This section finds the biaxial strain in the (0001) plane giving Si7Sn3 (R3m) a mean nearest-neighbour distance of 2.4495 Å, within 0.0010 Å, using r2SCAN calculations in the unnamed plane-wave code. Runs exist for -2.4, -1.6, -0.8 and 0 % only. Other settings are not covered.

The search starts at -0.8 %, which gives 2.4413 Å. Value so far: too low. Physically, stretching a crystal usually moves its atoms apart. The search therefore moves to 0 %, with the result 2.4494 Å. The result matches 2.4495 Å within the tolerance. The search ends after two runs.